## A worked example: screening crystals of the Cu3Au type by mean nearest-neighbour distance

Which of these 12 crystals of the Cu3Au type has a mean nearest-neighbour distance of 2.7520 Å, to within 0.0200 Å? To find out, we calculate the mean nearest-neighbour distance for one candidate at a time, using PW91 in SIESTA 5.4.2. For each candidate, the mean atomic mass is already available. The table below lists it.

```
candidate	mean atomic mass (u)
FeCo3	58
AuPd3	129
LuIn3	130
Ti3Au	85
TaAg3	126
MnPd3	94
Cu3Pt	96
TiZn3	61
MnPt3	160
NbRh3	100
MnNi3	58
AuPt3	196
```

Let us use what is already known about crystals of the Cu3Au type. For these crystals, earlier results show that a higher mean atomic mass mostly comes with a larger mean nearest-neighbour distance, and this helps us decide which candidate to try. We start with MnPt3, whose mean nearest-neighbour distance comes out as 2.7824 Å. The result is above the target. Moving to a lower mean atomic mass leads to LuIn3, whose mean atomic mass is 130 u. The calculation gives 3.2613 Å. Here the rule of thumb fails: LuIn3 takes us away from the target. The mean atomic mass is a useful guide, but not the only thing that counts. We go on to the next step. Since the value exceeds the target, the next candidate should have a lower mean atomic mass. The calculation for FeCo3, whose mean atomic mass is 58 u, gives 2.5071 Å. If we draw a straight line through the last two results, it reaches the target at a mean atomic mass of roughly 81 u. The closest remaining candidate is Ti3Au (85 u), which gives 2.8805 Å. A linear estimate from the last two results suggests a mean atomic mass of about 76 u. Among the crystals still left, TiZn3 is nearest, at 61 u. Its result is 2.7610 Å. This lies close enough to 2.7520 Å, so the search ends with this crystal after five runs.